# Selecting a crystal by band gap among crystals of four elements

Which of 14 crystals of four elements has a band gap of 1.76 eV, within 0.20 eV? The band gap is calculated with HSE03 in VASP, one candidate at a time. All calculations start from structures relaxed with r2SCAN+D3(BJ).

Known values of mean atomic mass for all candidates are as follows.

```
candidate           mean atomic mass (u)
NbGaSe2S2 (Pm)                      64.1
K2ZnH2Br2 (P4/mmm)                  43.6
Sn4TeSe4S3 (P3m1)                   84.5
W2Mo2TeSe7 (Pm)                    103.3
BiSb3Te5Se (R3m)                   129.1
WSnSeS3 (P3m1)                      79.6
ZrHf2Se5S (Cm)                      97.2
Sb2TeSeS (R3m)                      96.4
Ta2W2TeSe7 (Pm)                    117.5
TiSn2Se5S (P3m1)                    79.1
K2SrH2Br2 (P4/mmm)                  46.8
K2CaH2Br2 (P4/mmm)                  40.0
K2CdH2Br2 (P4/mmm)                  50.3
BiSbTe2Se (P2/m)                   133.0
```

In earlier results for crystals of four elements, crystals with a higher mean atomic mass mostly show a smaller band gap, and the candidates are chosen accordingly.

1. For the first candidate, Sn4TeSe4S3, the result is 0.00 eV.
2. Since the result is too low, K2ZnH2Br2 is chosen for its lower mean atomic mass (43.6 u). It gives 1.67 eV.

That value lies within the tolerance, and the search among crystals ends here after two runs.